The question is which of 9 crystals that contain tin has a shear modulus within 1.00 GPa of 48.25 GPa. MACE-MPA-0 calculations in MACE are done for one candidate at a time. The following table gives the formation energy of every candidate. These values come from earlier calculations.

| candidate | formation energy (eV/atom) |
|---|---|
| GeSnPb2 (P-4m2) | 0.231 |
| TiSnPb2O6 (I4mm) | −1.986 |
| Zr2AuIrSn2 (R3m) | −0.665 |
| Ni3Ag3Sn2 (Pm) | 0.023 |
| HfSi2SnO8 (Cmmm) | −2.639 |
| ScAuSn (half-Heusler) | −0.755 |
| SrAl2SnO6 (P4/mmm) | −2.432 |
| Si2GeSnO8 (C2) | −2.297 |
| Ge3Sn3N8 (P-6) | 0.088 |

For crystals that contain tin, earlier results indicate that the shear modulus is mostly lower when the formation energy is higher. This rule guided the next choice.

1. The search begins with HfSi2SnO8, which gives 129.22 GPa.
2. The value is above the target, and Ni3Ag3Sn2, with a higher formation energy of 0.023 eV/atom, is tried next. It gives 23.18 GPa.
3. A straight line through the last two results puts the target at a formation energy of about −0.606 eV/atom. Of the crystals left, Zr2AuIrSn2 comes nearest, at −0.665 eV/atom, and gives 48.03 GPa.

With this result the search is complete: this crystal is the one required.